At what strain along [100] under uniaxial stress is the uniaxial stress of PdPt3 (Cmmm) equal to −0.399 GPa, within 0.070 GPa? We answer with CHGNet 0.3.0 runs in the chgnet package. The search is restricted to -1, -0.5, +0.5 and +1 %, since no other settings can be run.

A first run at −1 % yields −0.700 GPa. The value is too low. We know that more stretching needs more tensile stress, so +0.5 % is the setting to try, and it yields 0.392 GPa. A straight line through the last two runs reaches the target at about −0.59 %. The nearest available setting is −0.5 %, which gives −0.442 GPa. This lies within the tolerance, so the search ends after three runs.